For SnS2 (single layer), the strain along a shortest lattice vector under uniaxial stress is to be found at which the mean nearest-neighbour distance comes to 2.5980 Å, with a tolerance of 0.0010 Å. The runs are done with PBE in the unnamed code. No settings other than 0, +1, +2 and +4 % are accessible for the runs.

First, +4 % is tried. This gives 2.5687 Å. Too low a value was returned by the first run, made at an extreme setting. This left settings on a single side, of which +2 % was taken next. It gave 2.5843 Å. A straight line through the last two runs reaches the target at about +0.2 %. The nearest available setting, 0 %, gives 2.5985 Å. This result is accepted, as it falls within the tolerance of the target. The search required three runs.